Calculations with G0W0@PBE in VASP were run one candidate at a time to find which of 13 crystals that contain sulfur gives a minimum direct gap of 1.908 eV within 0.090 eV. All calculations used structures previously relaxed at the rev-vdW-DF2 level. The table below gives the known mean atomic mass for every candidate.

```
candidate	structure	mean atomic mass (u)
WMo3S8	Pmm2	60.68
W2SeS3	P3m1	90.47
Al2SeS	P-6m2	41.25
Sn4Se5S3	Cm	80.49
GaS	P6_3/mmc	50.89
Sn4Se3S	Pm	92.98
Ga4TeSe2S	Cm	74.56
InBiS2	P3m1	96.98
B2CS	P3m1	16.42
Zr3Se5S	P3m1	77.84
WTeS	Pm	114.50
WMo3Te5S3	Pm	100.49
Ge3SnSe2S2	Pm	69.83
```

Among crystals that contain sulfur, earlier data showed mean atomic mass and minimum direct gap mostly moving in opposite directions: a higher mean atomic mass usually meant a smaller minimum direct gap. Candidates were picked accordingly.

The search started with Ga4TeSe2S, which gave 1.275 eV.

The value was below the target. WMo3S8 followed, with a lower mean atomic mass of 60.68 u, and yielded 1.868 eV.

The requirement was met, and no further crystals were examined.